For LaS (rock salt) we ask which share of La replaced by Y gives a volume per atom of 21.364 Å³ within 0.200 Å³. The answer comes from a series of PBEsol calculations carried out in VASP. Our choice is restricted to 0, 25, 50, 75 and 100 %, because these are the only settings at which a run can be done.

We begin with 0 %, which gives 24.428 Å³. With the first run at one end of the range giving too high a value, the search can only continue toward the other end. The next step is 25 %, which yields 23.503 Å³.

Drawing a straight line through the last two points, we expect the target at about 83 %. At 75 %, the nearest setting we can use, the result is 21.456 Å³. This is close enough to 21.364 Å³, so the search is complete after three runs.

Here are the runs from this section once more, in the order in which they were done.

```
share replaced (%)  volume per atom (Å³)
0                                 24.428
25                                23.503
75                                21.456
```